The question is which of 9 films that contain aluminium has an ionisation energy of 5.389 eV, within 0.080 eV. The ionisation energy is calculated with AM05 in Quantum ESPRESSO 7.5, for one candidate at a time. The geometry of each crystal was relaxed beforehand, using PBE.

Below, the band gap of each candidate is given. All values stem from earlier calculations.

| candidate | crystal structure | film | band gap (eV) |
|---|---|---|---|
| ScAlInN3(001) | – | 13 Å, In at the surface | 0.25 |
| Al5As3P2(110) | – | 10 Å, P at the surface | 0.79 |
| AlP(10-10) | wurtzite | 13.5 Å | 1.70 |
| Al2InAs2P(100) | Imm2 | 8.2 Å | 1.20 |
| Al6As5P(10-10) | P31m | 12.0 Å | 1.55 |
| Sc2AlN3(001) | Immm | 18.5 Å | 0.63 |
| Al5Sb2As3(110) | – | 10 Å, Sb at the surface | 0.27 |
| Al2GaAs2P(010) | Cm | 6.0 Å | 0.36 |
| AlAs(110) | – | 10 Å, As at the surface | 0.78 |

Among films that contain aluminium, the band gap and the ionisation energy mostly rise together. So a larger band gap points to a higher ionisation energy. This guides the next choice. The first calculation is for Al2InAs2P(100). Its ionisation energy is 5.236 eV. Since this is too low, Al6As5P(10-10) is chosen next. Its band gap, 1.55 eV, is larger. It gives 5.369 eV. This crystal fits. Two runs were made in all.